Task: find the biaxial strain in the (010) plane at which the volume per atom of ZrPtGe2 (Pmn2_1) reaches 17.324 Å³, within 0.020 Å³. Each run calculates the volume per atom with PBEsol in GPAW. Each run must use one of the following settings: 0, +1.2, +2.4 and +3.6 %.

A first run at +2.4 % yields 17.645 Å³. It is known that stretching a crystal usually gives it more volume. As the value so far is too high, 0 % is chosen next and yields 17.326 Å³. The tolerance is met, which completes the search after two runs.